# Minimum direct gap of BaTiO3 (R3m) as a function of biaxial strain in the (10-10) plane

For BaTiO3 (R3m), the biaxial strain in the (10-10) plane is to be found at which the minimum direct gap equals 4.68 eV to within 0.03 eV. The question is answered by calculations with HSE06, using VASP 6.6.1. All calculations were performed on structures previously relaxed with PBE. No settings other than -1.6, -0.8, 0, +0.8 and +1.6 % were considered in the calculations.

At 0 %, the first run yields 4.54 eV. As the value is too low and a single run gives no direction, a further run at -1.6 % is required. It gives 4.11 eV. By a linear estimate from the last two runs, the target lies at about +0.52 %. The run is made at the nearest available setting, +0.8 %, and gives 4.61 eV. The last step did not go far enough, although in the right direction. The next run is made at +1.6 %, yielding 4.70 eV. This value lies within the tolerance, so the search was concluded after four runs.